### Determination of the biaxial strain in the (0001) plane that yields a prescribed effective electron mass in W2Te2SeS (P3m1)

Calculations with rev-vdW-DF2 in VASP 6.6.1 are used to find the biaxial strain in the (0001) plane for which W2Te2SeS (P3m1) attains an effective electron mass of 0.478 mₑ, to within 0.006 mₑ. The settings considered here are restricted to -3, -1.5, 0 and +1.5 %.

The first run, at 0 %, yields 0.562 mₑ. As the value lies above the target and one run alone does not indicate the trend, +1.5 % is tried next, giving 0.595 mₑ. From a straight line through the two most recent results, the target is expected at about −3.8 %. The run is made at −3 %, the nearest available setting, and gives 0.478 mₑ. With this value, the target of 0.478 mₑ is met within the tolerance, so the search was ended after three runs.